The aim is to find the pressure at which the lattice parameter a of Ca2TiSnO6 (Pmm2) reaches 3.898 Å, within 0.005 Å. Calculations with PBEsol in VASP are used to answer this. At settings other than 0, 4, 8 and 16 GPa, no runs could be done.

The first run, at 0 GPa, gives 3.919 Å. Up to this point the value was too high. It is known that pressure usually shortens the lattice parameters, so the search moved to 4 GPa and obtained 3.895 Å. This is within the tolerance, so the search ended after two runs. An interpolation between the runs gives about 3.50 GPa as the setting for exactly 3.898 Å.